Aim: to find which of 10 crystals of space group F-43m that contain palladium has an elastic constant C44 of 22.99 GPa, within 2.00 GPa. The elastic constant C44 is calculated with MACE-MPA-0 in MACE, one candidate at a time. The mean nearest-neighbour distance of each candidate is known from earlier calculations and is listed below.

| candidate | mean nearest-neighbour distance (Å) |
|---|---|
| AgPd2Sn | 2.83 |
| Sc2InPd | 2.94 |
| LiInAgPd | 2.81 |
| TaPd5 | 2.73 |
| LiMgPdSn | 2.82 |
| Ni2PdSn | 2.65 |
| Au2PdSn | 2.89 |
| CuAgPdSn | 2.80 |
| InCd2Pd | 2.96 |
| InCuAgPd | 2.78 |

The choice is guided by earlier results for crystals of space group F-43m that contain palladium: in most of them, a larger mean nearest-neighbour distance is accompanied by a lower elastic constant C44.

The calculation of InCuAgPd, as first candidate, yields 54.42 GPa.

Too high. Moving to a larger mean nearest-neighbour distance, the search takes InCd2Pd, whose mean nearest-neighbour distance is 2.96 Å, and obtains 22.23 GPa.

The crystal sought has thus been found, and the search is complete.